SrSe (rock salt): band gap against pressure

Question: at which pressure does the band gap of SrSe (rock salt) reach 3.6 eV, within 0.1 eV? We answer this with GLLB-SC calculations in GPAW 26.7.0. The geometries come from an earlier relaxation with PBEsol. Runs are only possible at 0, 2, 4 and 8 GPa.

The search begins at 4 GPa, with a result of 3.9 eV.

This is too high. One run does not show which way to go, so we try 2 GPa next. It gives 4.1 eV.

The last two runs suggest, by a straight line, a setting of about 7.0 GPa. The closest we can use is 8 GPa. It gives 3.6 eV.

This matches 3.6 eV within the tolerance. No further runs are needed.